Exercise: adjusting the strain along [010] under uniaxial stress to set the uniaxial stress of TeH3CCl3 (P2_1/c)

Using VASP with rev-vdW-DF2, we search for the strain along [010] under uniaxial stress at which the uniaxial stress of TeH3CCl3 (P2_1/c) equals −0.14 GPa within 0.02 GPa. The set of available settings is limited to -2, -1, +1 and +2 %.

A first run at −1 % yields −0.09 GPa. The value so far is too high. Since more stretching needs more tensile stress, the next setting should be −2 %, which gives −0.14 GPa. The target of −0.14 GPa is met within the tolerance, and the search ends here.